From a set of 11 crystals of space group Cmmm, a crystal with a mean nearest-neighbour distance of 2.68 Å is sought, with a tolerance of 0.05 Å. The mean nearest-neighbour distance is computed for one candidate at a time using PBEsol in VASP 6.6.1.

The table below gives the known mean atomic mass of every candidate.

```
candidate   mean atomic mass (u)
KAlF4                       23.7
ReW2O9                      58.2
GaInN2                      53.1
TiC3O8                      17.7
LaSn2                      125.4
AuPt                       196.0
NbSnS4                      56.6
TlSbI4                     139.0
HfTi2MoO8                   41.5
Cs3TaNb2O9                  60.6
VAlSe2O2                    44.6
```

Earlier results for crystals of space group Cmmm show that those with a higher mean atomic mass mostly have a larger mean nearest-neighbour distance. This relation is used to guide the choice of candidates. The search begins with VAlSe2O2. Its mean nearest-neighbour distance is calculated to be 2.05 Å. Being below the target, this result points to a crystal with a higher mean atomic mass. LaSn2, whose mean atomic mass is 125.4 u, gives 3.21 Å. Since the result exceeds the target, the next candidate should have a lower mean atomic mass. Cs3TaNb2O9, at 60.6 u, is selected and yields 2.22 Å. The search ends without a match. Based on the results so far and the rule that guided the search, the wanted crystal should have a mean atomic mass between 60.6 u and 125.4 u, but none of the remaining candidates falls in that interval. After three runs, the closest result was that of Cs3TaNb2O9, at 2.22 Å.